**Finding the strain along [100] under uniaxial stress that gives Ba3ZrTi2O9 (Cmmm) a chosen uniaxial stress**

The aim was to find the strain along [100] under uniaxial stress that brings the uniaxial stress of Ba3ZrTi2O9 (Cmmm) to 4.23 GPa, within 0.40 GPa. I calculated it with rigid-ion Morse in LAMMPS. Calculations are possible at -1.6, -0.8, +0.8 and +1.6 % only, and at no other setting.

The first run, at -1.6 %, gives -4.32 GPa. So far the value is too low. Since more stretching needs more tensile stress, I moved to -0.8 %, which gives -2.11 GPa. Taking the last two runs and joining them by a straight line gives about +1.50 % for the target. Running +1.6 %, the closest available, gives 3.97 GPa. This is within the tolerance, so I ended the search here.